Which of 11 crystals of four elements has an effective hole mass of 1.26 mₑ, within 0.06 mₑ? Candidates were calculated one after another with r2SCAN in VASP. Earlier calculations provide the band gap for every candidate, as given below.

```
candidate           band gap (eV)
BaAl2SnO6 (I-42m)             1.4
BaCaZr2O6 (Cmmm)              3.7
ZrHf2TiO8 (C2/m)              2.9
ZnCd5Se5S (Cm)                1.1
TaNb3Al4O16 (Immm)            1.9
Mg3ZnSeS3 (Pm)                3.2
AlIn2Sb2P (I-4m2)             0.6
Al2SnPbO6 (R3)                1.7
In6TeSe2S12 (I4/m)            1.8
MgZnCdS3 (P3m1)               2.3
Cd8Te3Se4S (P3m1)             0.8
```

In earlier results for crystals of four elements, those with a larger band gap were mostly found to have a larger effective hole mass, and the candidates were selected accordingly.

Starting with ZnCd5Se5S, we obtain an effective hole mass of 0.28 mₑ. Next, MgZnCdS3 was chosen for its larger band gap of 2.3 eV, since the previous value was too low. It yields 0.52 mₑ. The result falls short of the target. Moving to a larger band gap, we calculated Mg3ZnSeS3 (3.2 eV) and obtained 0.56 mₑ. With the value below the target, we turned to BaCaZr2O6, whose band gap is larger at 3.7 eV, giving 1.26 mₑ. This crystal is therefore the one sought, and the search ended after four runs.